Screening crystals of two elements for a chosen value of mean nearest-neighbour distance

Among 8 crystals of two elements, I searched for one with a mean nearest-neighbour distance of 2.39 Å, to within 0.03 Å, calculating candidates one by one with PBEsol in the unnamed plane-wave code.

Below are the candidates with their known mean atomic mass.

```
candidate           mean atomic mass (u)
Li2O (Pnma)                         10.0
TiO2 (fluorite)                     26.6
MnNi3 (Cu3Au type)                  57.8
SiC (P6_3mc)                        20.0
Si3Ge2 (R-3m)                       45.9
TaV (P4/nmm)                       115.9
MgO (CsCl type)                     20.2
V2Mo (cubic Laves)                  65.9
```

For crystals of two elements, earlier results suggest that the mean nearest-neighbour distance is mostly larger when the mean atomic mass is higher. I pick the next candidate with this in mind.

The first run, on MgO, gives 2.28 Å. Too low, so I move to a higher mean atomic mass and pick Si3Ge2 (45.9 u). The result is 2.38 Å. That matches the target of 2.39 Å, so the search ends here after two runs.